The question was what biaxial strain in the (0001) plane brings the in-plane stress of Fe4Si3Ge (R3) to -8.269 GPa, give or take 0.800 GPa. I searched for the answer with MACE-MPA-0 in MACE 0.3.16. Of all the settings, only -2, -1, +1 and +2 % are open to me for runs.

The first calculation was at +2 %. It came out at 6.723 GPa. The value so far was too high. Since more stretching needs more tensile stress, I knew which side to go to, and the next run at -1 % gave -4.038 GPa. From a linear estimate based on the last two results, the target should lie near -2.2 %. I ran the closest available setting, -2 %, and got -8.607 GPa. This meets the target of -8.269 GPa within the tolerance, and I ended the search after three runs.